Here it is shown how one of 12 crystals that contain chlorine can be found with a density within 0.2 g/cm³ of 8.4 g/cm³. Each calculation is made with PBE+D3(BJ) in VASP 6.6.1 and covers a single candidate.

The following table lists the mean atomic mass of each candidate, which is already known.

```
candidate,mean atomic mass (u)
TaMoSb2Cl2 (P-6m2),98.6
LiLaPCl (R3m),53.1
Ca2BrCl3 (P3m1),44.4
CaCdCl4 (C2/m),49.0
HfCl (R-3m),107.0
Li2ICl (P4mm),44.1
TaSbCl (P3m1),112.7
Al2Se2BrCl (Pmm2),54.5
CuCl2 (CdI2 type),44.8
Hf2Br3Cl3 (P-62m),87.9
CuCl2 (C2/m),44.8
ZnCl2 (Pna2_1),45.4
```

Earlier results for crystals that contain chlorine show that those with a higher mean atomic mass mostly have a higher density. This is used to guide the choice of the next candidate.

A value of 3.7 g/cm³ is obtained for LiLaPCl, the first candidate. This result is too low, so a crystal with a higher mean atomic mass is chosen next: HfCl, whose mean atomic mass is 107.0 u. It gives 8.3 g/cm³. This result lies within the tolerance, and the search among the crystals is stopped here after two runs.